We want to find the strain along [001] under uniaxial stress that brings the transverse strain of MgCd2HgTe4 (Cm) to -0.744 %, with a tolerance of 0.080 %, using PBEsol calculations in VASP. Only the settings -2.4, -1.2, +1.2 and +2.4 % are open to calculation, so the search proceeds over this list alone.

We begin at -2.4 % and obtain 0.822 %. At this stage the value is too high. It is known that a crystal that is stretched in one direction usually shrinks across it, and so the setting -1.2 % should bring the value closer to the target. The run gives 0.407 %. The straight line through the two latest runs meets the target at about +2.1 %. Taking the nearest available setting, +2.4 %, we find -0.797 %. Since this is close enough to the target of -0.744 %, no further runs are needed.